### Finding the biaxial strain in the (0001) plane that gives LaAlO3 (R-3c) a chosen minimum direct gap

For LaAlO3 (R-3c), we searched for the biaxial strain in the (0001) plane at which the minimum direct gap equals 6.637 eV to within 0.010 eV, using r2SCAN0 as implemented in VASP 6.6.1. We did not relax the structures again. They had already been relaxed with PBEsol. Only the settings -2, -1, 0, +1 and +2 % are accessible in these calculations.

The first run, at 0 %, gives 6.713 eV. The result is too high, but with only one point the direction of change is unknown. A second run at -2 % gives 6.463 eV.

A straight line through the last two runs reaches the target at about -0.6 %. The nearest available setting is -1 %, which gives 6.636 eV. The run at -1 % gives 6.636 eV, which is close enough to 6.637 eV. This took three runs in all.